A wanted band gap among crystals of space group Pmc2_1

Which of 11 crystals of space group Pmc2_1 has a band gap of 1.926 eV, within 0.070 eV? This is found by calculations with HSE06@PBE in GPAW, one candidate at a time. A separate method, PBEsol, was used earlier to relax the structures. Known values of mean atomic mass are given for all candidates in the following table.

```
candidate  mean atomic mass (u)
GaAlSb2                      85
GaAlP2                       40
GaAlN2                       31
GeSnSeS                      76
Zn3WN4                       55
AlInAs2                      73
Zn2SeS                       60
ZnCdGeO4                     45
GePbSeS                      98
YGaN2                        47
GaAlAs2                      62
```

It has been found for crystals of space group Pmc2_1 that, where the mean atomic mass is higher, the band gap is mostly smaller. This guides the search.

1. The search begins with YGaN2. It gives 2.303 eV.
2. This is too high. So a crystal with a higher mean atomic mass is taken next: Zn3WN4, with 55 u. It gives 1.925 eV.

This is the crystal that was looked for, and the search ends.